Worked exercise: setting the volume per atom of In2SbAs (R3m) through the strain along [1-100] under uniaxial stress

Task: find the strain along [1-100] under uniaxial stress that gave In2SbAs (R3m) a volume per atom of 32.85 Å³, to within 0.02 Å³. The calculations were done with MACE-MPA-0 in MACE. Calculations were limited to the settings -1, 0, +1 and +2 %.

The search started with a run at 0 %, which gave 32.90 Å³.

Given a value that was too high, and given that stretching a crystal usually gives it more volume, the search moved to −1 %. The calculation returned 32.78 Å³. Between −1 % and 0 % there were no further settings to try. The target, 32.85 Å³, lay between their results, and both missed it by more than the tolerance. The closest result was 32.90 Å³, from 0 %. A linear interpolation reached the target at about −0.4 %.